This search looks for the biaxial strain in the (001) plane that gives GeO2 (rutile) a band gap of 1.78 eV ± 0.02 eV. The runs are made with PBEsol in VASP 6.6.1. Results can be obtained at -2, -1, 0, +1 and +2 % only.

At 0 %, the first calculation gives 1.56 eV.

The value is below the target. With one point the direction is unknown. A second run at +2 % gives 1.40 eV.

A linear estimate from the last two runs puts the target at about −2.7 %. The closest setting on offer is −2 %. It gives 1.78 eV.

This lies within the tolerance. The search ends after three runs.

Below is every run from this search, earliest first.

| strain (%) | band gap (eV) |
|---|---|
| 0 | 1.56 |
| 2 | 1.40 |
| −2 | 1.78 |